At which biaxial strain in the (001) plane does the volume per atom of YInN2 (P4/mmm) come to 14.22 Å³, within 0.04 Å³? This is answered with PBE in Quantum ESPRESSO 7.5. Values can be obtained at -2, -1, 0, +1 and +2 %, but not in between.

The first setting is 0 %. It gives 14.01 Å³. The next run uses +1 % and gives 14.20 Å³. This choice follows from the last result, which was too low, and from the fact that stretching a crystal usually gives it more volume. This is within the tolerance. The search ends here.